Finding the thickness of a film with (11-20) faces that gives TaC (WC type) a target mean nearest-neighbour distance

At which thickness of a film with (11-20) faces does the mean nearest-neighbour distance of TaC (WC type) reach 2.0955 Å, within 0.0030 Å? Calculations with PBEsol in Quantum ESPRESSO answer this. Calculations are available only at the following settings: 4.5, 6, 7.6 and 9.1 Å.

A first calculation at 7.6 Å yields 2.1364 Å.

Since the result is too high and one run cannot tell the direction, a second run follows at 6 Å. It gives 2.1055 Å.

Moving further in the same direction, to 4.5 Å, gives 2.0963 Å.

The search is complete, since the result now meets the target of 2.0955 Å within the tolerance. It used three runs.

The table below lists every run described above, in the order in which it was made.

<table>
<tr><th>thickness (Å)</th><th>mean nearest-neighbour distance (Å)</th></tr>
<tr><td>7.6</td><td>2.1364</td></tr>
<tr><td>6</td><td>2.1055</td></tr>
<tr><td>4.5</td><td>2.0963</td></tr>
</table>